This section identifies which of 10 crystals that contain indium reaches a density of 5.496 g/cm³ to within 0.200 g/cm³. Each candidate is calculated in turn with MACE-MPA-0 in MACE. The table below gives the known mean atomic mass for every candidate.

| candidate | mean atomic mass (u) |
|---|---|
| In2CuGeO6 (P-6m2) | 46.18 |
| In2SeS (P4/mmm) | 85.17 |
| LuSc2InN4 (P2/m) | 54.47 |
| In3AsPN (P3m1) | 77.39 |
| Al3In (Cu3Au type) | 48.94 |
| GaInSbP (P222_1) | 84.32 |
| In3Au5Se4 (C2/m) | 137.10 |
| AlInS3 (C2/m) | 47.60 |
| In3Cu2Ag5 (Pm) | 101.09 |
| InCuC2O6 (R-3) | 29.84 |

Among crystals that contain indium, a higher mean atomic mass mostly goes with a higher density, according to earlier results. The search uses this trend. We start with Al3In, which gives 4.314 g/cm³. The value is too low. We therefore turn to In3AsPN, whose mean atomic mass is higher at 77.39 u, and obtain 5.441 g/cm³. With a result matching 5.496 g/cm³, this crystal is the one sought, identified after two runs.